Calculations with PBE+D3(BJ) in VASP were run to find the biaxial strain in the (0001) plane that brings the volume per atom of MoSeS (P3m1) to 18.35 Å³, within 0.03 Å³. Calculations can only be run at -0.5, 0, +0.5 and +1 %.

A first run at +1 % results in 18.74 Å³. It is known that stretching a crystal usually gives it more volume. As the current value is too high, the next setting is 0 %, and it gives 18.44 Å³. According to a straight line through the last two runs, about -0.30 % should meet the target. The run at -0.5 %, the closest setting, gives 18.29 Å³. The search ends without a match. Between -0.5 % and 0 %, which are neighbours among the available settings, the target of 18.35 Å³ is bracketed, yet both results miss the tolerance. The nearer one belongs to -0.5 % (18.29 Å³), and linear interpolation puts the target at about -0.30 %.